## Crystals of three elements: identification of a crystal with a specified mean nearest-neighbour distance

Target: a mean nearest-neighbour distance of 1.992 Å within 0.040 Å, among 12 crystals of three elements. Each candidate was calculated individually with r2SCAN using the unnamed code. The mean atomic mass of each candidate, known beforehand, is listed below.

```
candidate,mean atomic mass (u)
CaSiGe (R3m),46.9
GeSn2C (Cm),80.5
AlInO3 (R32),38.0
NaCuTe (P4/nmm),71.4
HgSO4 (F-43m),49.4
CsSnBr3 (cubic perovskite),98.3
Ni3CuSn2 (P-6m2),79.5
Ti2TaAl5 (P4/mmm),51.4
NaNb2O5 (Cmmm),36.1
GaB2Sb3 (P3m1),76.1
TiAl2Ni (P4/mmm),40.1
ScAl3C3 (P-6m2),23.1
```

The choice of candidates relied on earlier results for crystals of three elements, in which the mean nearest-neighbour distance is mostly larger where the mean atomic mass is higher.

First, Ti2TaAl5 was calculated. The result is 2.773 Å. To lower the result, a candidate with a lower mean atomic mass was selected: ScAl3C3, with 23.1 u. It gives 2.015 Å. The result matches the target of 1.992 Å within the tolerance, so this is the crystal sought.